**Search over pressure for a chosen mean nearest-neighbour distance in ScAl2 (cubic Laves)**

Aim: find the pressure at which ScAl2 (cubic Laves) has a mean nearest-neighbour distance of 2.84 Å, within 0.01 Å. Calculations with PBE in SIESTA 5.4.2. The calculations can be done at 0, 2.5, 5 and 10 GPa and at no other settings.

The first calculation, at 5 GPa, yields 2.79 Å. Value too low at this point. Because pressure usually brings the atoms closer together, the correction points toward 0 GPa. Run at 0 GPa: 2.84 Å. That meets the target 2.84 Å within tolerance. Search stopped after two runs.